## Distance to the site's neighbours of Zn3Te2Se (Cm) as a function of share of Zn replaced by Ga

The question is at which share of Zn replaced by Ga the distance to the site's neighbours of Zn3Te2Se (Cm) comes to 2.6414 Å to within 0.0040 Å. It is answered by calculations with PET-OMat-S+D3(BJ) in UPET 0.3.1. Calculations can be carried out at the following settings only: 0, 5.56, 8.33 and 16.67 %.

First setting: 5.56 %. Result: 2.6250 Å. This is too low. As the direction is not yet known, a second run is made at 0 %, giving 2.5970 Å.

On a linear estimate the target lies at about 8.8 %. Of the settings available, 8.33 % is nearest. It gives 2.6430 Å. The result agrees with the target of 2.6414 Å to within the tolerance, so the search is complete after three runs.

For reference, the complete set of runs is given below in the order of execution.

```
share replaced (%),mean distance to neighbours (Å)
5.56,2.6250
0,2.5970
8.33,2.6430
```